## The pressure needed for a given maximum atomic spin moment of NbVO4 (Cmmm)

For NbVO4 (Cmmm), the task is to find the pressure at which the maximum atomic spin moment comes to 1.400 μB, give or take 0.010 μB. The runs were done with PBE in SIESTA. For the crystal structures, a relaxation with another method, PBEsol, was done first. One thing to be aware of is that the setting cannot be varied freely. Runs are possible at 0, 4, 8 and 16 GPa and at no other values.

A first run at 16 GPa gives 1.375 μB. Starting at an extreme setting has a useful consequence here: the value was too low, so every remaining candidate lies on the same side. The next run used 8 GPa and returned 1.431 μB. Between 8 GPa and 16 GPa there is no setting left to try, and neither result is within the tolerance of the target. The target, 1.400 μB, lies between them. The nearest result is that of 16 GPa, 1.375 μB, and a linear interpolation puts the crossing at about 12.4 GPa.